# Determination of the pressure that gives BN (zinc blende) a prescribed shear modulus

Calculations with PBEsol in Quantum ESPRESSO 7.5 are used to find the pressure at which the shear modulus of BN (zinc blende) comes to 392.08 GPa, allowing a deviation of 0.50 GPa. The available settings are restricted to 0, 2, 4 and 6 GPa, and no intermediate values can be computed.

Starting at 0 GPa, one obtains 388.23 GPa. The first run used a setting at one end of the available range, and its result was too low. Only settings on one side therefore remain, and the next run uses 2 GPa, which gives 391.79 GPa. The result is thus close enough to the target, and the search is complete after two runs.